The question is which share of Se replaced by Te brings the lattice parameter c of TlBiSe2 (R-3m) to 7.897 Å, within 0.020 Å. Calculations with PBEsol in ABINIT 10.8.3 answer it. Runs are available only at 0, 25, 50, 75 and 100 %.

At 100 % the result is 8.123 Å. Run one sat at the edge of the available settings and came out too high. With one side left to search, 50 % is next. Result: 8.004 Å. A straight line through the last two runs reaches the target at about 5 %. The nearest available setting, 0 %, gives 7.778 Å. By a linear estimate the target lies at about 26 %. The next run is at the nearest available setting, 25 %: 7.887 Å. The target is 7.897 Å, and this result is within tolerance. The search ends after four runs.